# Searching crystals of four elements for a given longitudinal speed of sound

Which of 14 crystals of four elements has a longitudinal speed of sound of 6.72 km/s, within 0.10 km/s? We calculate the longitudinal speed of sound with MACE-MPA-0+D3(BJ) in MACE, one candidate at a time.

Earlier calculations give the volume per atom of each candidate, as the following table lists.

```
candidate	volume per atom (Å³)
YScHf2O7 (C2)	15.246
Na2Sb2TeSe3 (Pm)	26.383
Y2Al2InN5 (R3m)	11.614
Sr2Ca2As2O (I4/mmm)	25.469
Sr2SiGeN4 (I-4)	13.503
AlGaPN (P3m1)	15.299
MgZnSnO4 (Pmc2_1)	11.771
Y5Sc3In4N12 (I-4m2)	13.143
ScAlIn2N4 (P-42m)	13.832
InSb3Te4Se2 (Cm)	29.592
MgZn2Sn3O6 (Pm)	15.176
KLaAu4O8 (I-4)	14.308
Cs2TaNbO6 (P4/mmm)	14.211
YAl2GaO6 (R3)	10.109
```

The choice of the next candidate follows a trend seen in earlier results for crystals of four elements: a larger volume per atom mostly comes with a lower longitudinal speed of sound.

We take MgZn2Sn3O6 first and obtain a longitudinal speed of sound of 4.28 km/s.

We are below the target and move to YAl2GaO6, whose volume per atom of 10.109 Å³ is smaller. This gives 7.68 km/s.

The last two results, joined by a straight line, point to a volume per atom of about 11.540 Å³. Of the candidates left, Y2Al2InN5 (11.614 Å³) comes closest, and its calculation returns 7.08 km/s.

Drawing a straight line through the two latest results, we expect the target at a volume per atom of roughly 12.517 Å³. Y5Sc3In4N12, with 13.143 Å³, lies nearest among the rest. It yields 7.26 km/s.

The result for Y5Sc3In4N12 moves away from the target, against the rule of thumb, so the volume per atom is not all that counts. We continue the search. We are above the target and move to KLaAu4O8, whose volume per atom of 14.308 Å³ is larger. This gives 3.90 km/s.

This result is too low, so we turn to a crystal with a smaller volume per atom: Sr2SiGeN4, whose volume per atom is 13.503 Å³. It gives 6.78 km/s.

This is the crystal the search looks for, and the search ends after six runs.